The question addressed here is which thickness of a film with (11-20) faces gives B2PN (P3m1) an ionisation energy of 4.73 eV, with a tolerance of 0.04 eV. The answer is obtained from PBEsol calculations in the unnamed code. Calculations are available only at the following settings: 5.8, 7.2, 8.6 and 10.1 Å.

Starting at 7.2 Å, the value obtained is 4.92 eV. The value exceeds the target, but one run alone does not indicate the direction of change. A second calculation at 8.6 Å gives 4.72 eV. As this lies within the tolerance, the search terminates here.